We seek the strain along [001] under uniaxial stress at which ZrGeTe (P4/nmm) has a density of 7.74 g/cm³, within 0.01 g/cm³. The calculations use LDA in CP2K 2026.2. Only the following settings can be computed: -2.4, -1.2, 0, +1.2 and +2.4 %.

A run at −2.4 % comes first. It returns 7.87 g/cm³. The value so far is too high. We know that stretching a crystal usually lowers its density. The next setting is therefore −1.2 %. It gives 7.81 g/cm³. The linear estimate from the last two runs is about +0.2 %. We run the nearest setting, 0 %. The result is 7.77 g/cm³. Draw a straight line through the last two points. It meets the target near +0.9 %. At +1.2 %, the closest setting, we get 7.74 g/cm³. The result is close enough to 7.74 g/cm³. No further run is needed.